At which biaxial strain in the (001) plane does the in-plane stress of Co3PdPt2O6 (C2/m) reach −11.25 GPa, within 1.00 GPa? We answer this with PBEsol calculations in VASP. The setting can take the values -2.4, -1.2, +1.2 and +2.4 %, and runs at intermediate settings are not possible.

Starting from −1.2 %, the calculation returns −5.49 GPa.

So far the result is too high. It is known that more stretching needs more tensile stress. This points to −2.4 % as the next setting, which yields −11.59 GPa.

This is within the tolerance, so the search stops here.

Between the calculated points, −11.25 GPa itself would fall at roughly −2.33 %.